The band gap of crystals that contain tellurium and the choice of a candidate

Calculations with mBJ in VASP 6.6.1, made for one candidate at a time, are to find which of 12 crystals that contain tellurium has a band gap of 1.09 eV, within 0.10 eV. Relaxation of the crystal structures had been done with r2SCAN before the present calculations.

The mean atomic mass of each candidate is already known and is listed below.

```
candidate     structure  mean atomic mass (u)
AlInHgTe2S2          C2                  94.5
In4Te5O              Cm                 111.3
MgSn2PbTe4         Imma                 122.4
GaBiTeS2           Imm2                  94.1
GeSnSb2Te4Se         Cm                 113.8
Sc2GeTe2S2         Imm2                  68.8
Sn4TeSe3           Cmmm                 104.9
MgZn4CdTe6           Cm                  97.0
Cd4TeSe3           P3m1                 101.8
TiTeH2O6            R-3                  27.3
ScGeBiTe2S2        Imm2                  92.3
CaTeO4             Cmcm                  38.6
```

Earlier results for crystals that contain tellurium show that those with a higher mean atomic mass mostly have a smaller band gap. This relation guides the choice among the candidates.

The first candidate is Sn4TeSe3, whose band gap comes out as 0.00 eV. To raise the value, a crystal with a lower mean atomic mass is needed. Sc2GeTe2S2, with 68.8 u, gives 0.15 eV. The result is too low. The next candidate therefore has a lower mean atomic mass: CaTeO4, at 38.6 u, which gives 4.66 eV. After three runs, the search closes without a crystal of the required kind. The rule applied throughout, together with the values obtained, points to a mean atomic mass between 38.6 u and 68.8 u, yet no remaining candidate lies in that range. Of the computed crystals, Sc2GeTe2S2 comes nearest, with 0.15 eV.